Determination of the pressure at which CaHfO3 (cubic perovskite) attains a target density

The question addressed here was at which pressure the density of CaHfO3 (cubic perovskite) would equal 6.72 g/cm³ to within 0.02 g/cm³. It was answered with PBEsol calculations in VASP. The grid of settings comprised 0, 3, 6, 9 and 12 GPa only.

At 9 GPa, the initial calculation yielded 6.91 g/cm³. The result was too high. It is known that pressure raises the density. The search therefore moved to 6 GPa, and this run gave 6.81 g/cm³. A straight line through the last two runs reached the target at about 3.3 GPa. The nearest available setting was 3 GPa, which gave 6.71 g/cm³. The result met the target of 6.72 g/cm³ within the tolerance, so no further runs were made.